Task: find the pressure at which Si4Ge2SnC3 (R3m) has a mean nearest-neighbour distance of 1.988 Å, give or take 0.001 Å. Each run uses LDA in VASP 6.6.1. Runs are only possible at 0, 2, 4, 6 and 8 GPa.

At 6 GPa, the starting point, the value is 1.993 Å. So far the value is too high. Since pressure usually brings the atoms closer together, the search moves to 8 GPa. The result is 1.988 Å. The target is met, so the search finishes.